# Searching crystals that contain zirconium for a target effective electron mass

This page follows a search among 10 crystals that contain zirconium for an effective electron mass of 0.509 mₑ, within 0.040 mₑ. Each candidate gets its own PBEsol calculation in VASP.

Previous calculations supply the minimum direct gap for all candidates. We list them here.

```json
[
  {"candidate": "ZrHfO4 (P2_12_12)", "minimum direct gap (eV)": 4.372},
  {"candidate": "Zr3Sn3N8 (R-3m)", "minimum direct gap (eV)": 1.757},
  {"candidate": "ZrHf2Sn3N8 (P1)", "minimum direct gap (eV)": 1.172},
  {"candidate": "Zr3HfO8 (Amm2)", "minimum direct gap (eV)": 4.183},
  {"candidate": "NaLaZr2O6 (Imm2)", "minimum direct gap (eV)": 3.844},
  {"candidate": "Mg3Zr2O7 (Cmc2_1)", "minimum direct gap (eV)": 4.448},
  {"candidate": "Li2ZrN2 (P-3m1)", "minimum direct gap (eV)": 2.360},
  {"candidate": "SrZrO3 (P6_3/mmc)", "minimum direct gap (eV)": 3.346},
  {"candidate": "ZrSiO4 (P2_1/c)", "minimum direct gap (eV)": 2.725},
  {"candidate": "ZrHgS3 (R-3c)", "minimum direct gap (eV)": 0.998}
]
```

The choice of candidates follows earlier results for crystals that contain zirconium, in which those with a larger minimum direct gap mostly show a larger effective electron mass. First comes Zr3HfO8, with a result of 0.792 mₑ. We need a lower result, so we take NaLaZr2O6, with a smaller minimum direct gap of 3.844 eV. The calculation gives 1.094 mₑ. NaLaZr2O6 moves the result away from the target, which shows the limits of the minimum direct gap as a guide. Since the value is too high, we try ZrSiO4, which has a smaller minimum direct gap (2.725 eV). It gives 0.975 mₑ. This is too high, so we move to a crystal with a smaller minimum direct gap: Li2ZrN2, with 2.360 eV. It gives 0.710 mₑ. A straight line through the last two results puts the target at a minimum direct gap of about 2.083 eV. Of the crystals left, Zr3Sn3N8 comes nearest, with 1.757 eV. It gives 0.526 mₑ. The search therefore ends with this crystal as the one we are looking for.